The question here is at which biaxial strain in the (001) plane the volume per atom of FePdB2 (Amm2) comes to 9.331 Å³, to within 0.010 Å³. Calculations with PBE in GPAW 26.7.0 are used to find it. Only the following settings can be computed: -1.2, 0, +1.2 and +2.4 %.

We start with -1.2 % and obtain 9.301 Å³. The result is too low. Physics helps with the next choice here: stretching a crystal usually gives it more volume. Following this, we move to 0 %, which gives 9.356 Å³. Since the neighbouring settings -1.2 % and 0 % give results on either side of the target of 9.331 Å³, and both fall outside the tolerance, the search cannot succeed with the settings available. The nearer result belongs to 0 %, at 9.356 Å³. Linear interpolation between the two suggests a setting of about -0.5 %.